Finding the biaxial strain in the (010) plane that gives WMo3S8 (Imm2) the wanted band gap

Goal: the biaxial strain in the (010) plane that brings the band gap of WMo3S8 (Imm2) to 0.789 eV, within 0.003 eV. Each run is a calculation with PBE+D3(BJ) in VASP. For reference, the settings that can be run are -0.8, 0, +0.8 and +1.6 %. Values in between cannot be computed directly.

Starting at 0 %, the calculation gives 0.798 eV. The result lies above the target, and the direction is not yet known. A run at +1.6 % gives 0.722 eV. Between 0 % and +1.6 % the value passes the target, so +0.8 % is next. It gives 0.782 eV. The target of 0.789 eV sits between the results for 0 % and +0.8 %, two neighbouring settings, and neither result is close enough. So the search stops here without a match. The closest run is +0.8 %, which gives 0.782 eV. A straight line between the two results would cross the target at about +0.45 %.